### Which biaxial strain in the (110) plane sets the density of Ta (bcc) to a given value

Target: density of Ta (bcc) equal to 16.37 g/cm³ within 0.03 g/cm³, varying biaxial strain in the (110) plane. Method PBEsol, code GPAW. Only 0, +1.5, +3 and +4.5 % can be run, and nothing in between.

I began at +1.5 % and got 16.75 g/cm³. Current result: too high. Stretching a crystal usually lowers its density, so the correction points one way, and +3 % is the next run. It gives 16.53 g/cm³. From a linear estimate the target lies at about +4.1 %, so next is +4.5 %, the closest available. It gives 16.36 g/cm³. That is within the tolerance of the target, so the search stops here after three runs.